## Selection of a crystal with a specified mean nearest-neighbour distance from crystals of space group R-3m that contain phosphorus

The aim was to identify, among 11 crystals of space group R-3m that contain phosphorus, a crystal whose mean nearest-neighbour distance equals 2.60 Å to within 0.04 Å. Calculations at the PET-OMAD-S level were run with UPET 0.3.1 for one candidate at a time. Known values of the mean atomic mass for the candidates are listed as follows.

| candidate | mean atomic mass (u) |
|---|---|
| Rb4HgP2 | 86 |
| Ba2PI | 108 |
| SrCa2P2O8 | 28 |
| Ga2PN | 46 |
| K4ZnP2 | 41 |
| AlInP2 | 51 |
| Mg6AsP3 | 31 |
| Na4HgP2 | 51 |
| K4HgP2 | 60 |
| K4PBr | 45 |
| Cs4HgP2 | 113 |

In earlier results for crystals of space group R-3m that contain phosphorus, candidates with a higher mean atomic mass mostly showed a larger mean nearest-neighbour distance as well. The search is directed accordingly.

1. For K4ZnP2, calculated first, the result was 2.81 Å.
2. A result above the target was obtained, so SrCa2P2O8 was selected, having a lower mean atomic mass of 28 u. The calculation gave 1.74 Å.
3. A result below the target was obtained, so Mg6AsP3 was selected, having a higher mean atomic mass of 31 u. The calculation gave 2.59 Å.

The target of 2.60 Å is thus met within the tolerance, and the search is concluded after three runs.